For Al2AsP (R3m), the aim is a volume per atom of 20.92 Å³ within 0.08 Å³. The biaxial strain in the (0001) plane is varied, and each setting is calculated with PBEsol in VASP. Only the settings -2.4, -1.2, 0, +1.2 and +2.4 % were available for the runs.

We begin at +1.2 %, which yields 22.04 Å³. With the value too high, the choice of the next setting follows from the fact that stretching a crystal usually gives it more volume. Accordingly, -1.2 % is tried next, and it yields 21.28 Å³. Based on a linear estimate through the last two runs, the target should lie at about -2.3 %. At -2.4 %, the nearest available setting, the result is 20.91 Å³. Since this matches the target of 20.92 Å³ within the tolerance, no further runs are needed.

The table below lists all runs described above, in the order in which they were made.

| strain (%) | volume per atom (Å³) |
|---|---|
| 1.2 | 22.04 |
| -1.2 | 21.28 |
| -2.4 | 20.91 |